I have 10 crystals that contain aluminium to choose from and want one with a formation energy of -0.45 eV/atom, within 0.06 eV/atom. The formation energy is calculated with PBE in Quantum ESPRESSO 7.5, candidate by candidate. The following table lists the volume per atom for every candidate, as known from earlier calculations.

| candidate | volume per atom (Å³) |
|---|---|
| AlInBiP (Pmm2) | 29.345 |
| NaAlSi2O6 (C2/c) | 10.450 |
| Al7Ir3WMo (P312) | 14.947 |
| Cs3NbAl2Ge3 (P-62m) | 35.375 |
| GaAlAs2 (R3m) | 23.626 |
| BaSrAl7Ge (P4mm) | 22.866 |
| Sc3AlN4 (R-3m) | 10.736 |
| MgAlGaS4 (R3m) | 20.935 |
| Al2CuPt (P2/m) | 14.376 |
| AlIn4As3P2 (R3m) | 27.034 |

Among crystals that contain aluminium, a larger volume per atom mostly goes with a higher formation energy, as earlier results show. This tells me which candidate to try. The first candidate is Cs3NbAl2Ge3. Its formation energy comes out as 0.17 eV/atom. The result lies above the target. Next I take AlInBiP, with a smaller volume per atom of 29.345 Å³, and obtain -0.09 eV/atom. If I draw a straight line through the last two results, the target falls at a volume per atom of about 20.996 Å³. The closest remaining candidate is MgAlGaS4, at 20.935 Å³, and it yields -0.91 eV/atom. The linear estimate from the last two results is a volume per atom of about 25.653 Å³. Among the remaining crystals, AlIn4As3P2 with 27.034 Å³ is nearest, and its result is -0.27 eV/atom. Fitting a straight line through the two latest results, I estimate a volume per atom of about 25.319 Å³. No remaining crystal is closer than GaAlAs2, with 23.626 Å³, which gives -0.42 eV/atom. This candidate is the one I wanted, found after five runs.